We have 9 crystals of three elements and want the one whose effective electron mass is 0.34 mₑ, give or take 0.01 mₑ. Using PBEsol in Elk, we compute the effective electron mass candidate by candidate. For the structures, we relied on a prior relaxation with PBE.

Earlier calculations give us the minimum direct gap of every candidate, listed below.

```
candidate	structure	minimum direct gap (eV)
ScInN2	P4/mmm	0.613
B2PN	P3m1	0.885
CaHfO3	cubic perovskite	3.853
LiAuCl2	P3m1	1.169
Li3BrCl2	P-6m2	4.466
B2PN	P-4m2	0.357
YInN2	P4/nmm	0.730
ScH2F	P4/mmm	2.041
K2Sn2O3	R-3m	1.173
```

For crystals of three elements, earlier results suggest a simple rule: a larger minimum direct gap mostly means a larger effective electron mass. We follow it here.

Our first calculation, for YInN2, gives 0.27 mₑ. Below the target, so we choose LiAuCl2, whose minimum direct gap of 1.169 eV is larger, and obtain 0.34 mₑ. This is the crystal we were looking for, found after two runs.